### The biaxial strain in the (10-10) plane at which BaAg2S2 (P-3m1) reaches a target band gap

The aim is to find the biaxial strain in the (10-10) plane at which the band gap of BaAg2S2 (P-3m1) reaches 1.340 eV, to within 0.005 eV. This is determined from calculations with r2SCAN in VASP. Structural relaxation was carried out separately, with PBEsol, before these values were calculated. Calculations are available only at -3, -1.5, 0, +1.5 and +3 %.

The initial calculation, at +3 %, returns 1.180 eV. A value below the target from the first run, taken at an end of the range, leaves only one direction open. Next in that direction is 0 %, with a result of 1.342 eV. The result is within the tolerance, and no further runs are needed. An interpolation between the runs puts the point of exactly 1.340 eV at roughly +0.04 %.